Effective hole mass across crystals that contain tantalum: progress toward a match

Our aim was to identify, among 9 crystals that contain tantalum, a crystal with an effective hole mass of 2.12 mₑ to within 0.07 mₑ. Each candidate's effective hole mass was calculated in turn with PBEsol in CP2K. The geometries entering these calculations come from an earlier relaxation with PBE.

Earlier calculations have already given the band gap for every candidate, and these values are collected in the following table.

```
candidate          band gap (eV)
Y2TaNbO8 (P-4m2)            1.76
LaYTa2O8 (P2)               3.91
ScZr2TaO8 (I-4)             3.59
Ba2TaBiS6 (Fm-3m)           0.97
LiTa2HO6 (R3)               3.34
Ba2TaBiO6 (Fm-3m)           2.61
Lu2TaNbO8 (P2)              3.67
TaAl3O7 (Cmmm)              1.26
KLiTaNbO6 (R3)              2.56
```

Earlier results for crystals that contain tantalum show that those with a larger band gap mostly also have a larger effective hole mass, and this was used to guide the choice of candidates.

A first calculation, for KLiTaNbO6, yielded an effective hole mass of 1.53 mₑ. The result was too low. We therefore chose a candidate with a larger band gap, LiTa2HO6 with 3.34 eV, and obtained 1.77 mₑ. With the value below the target, we moved to LaYTa2O8, whose band gap of 3.91 eV is larger, and found 2.22 mₑ. Following a straight line through the previous two results, we looked for a band gap near 3.78 eV. The best match left was Lu2TaNbO8, with 3.67 eV, and it gave 2.13 mₑ. That matches the target of 2.12 mₑ, and the search was complete.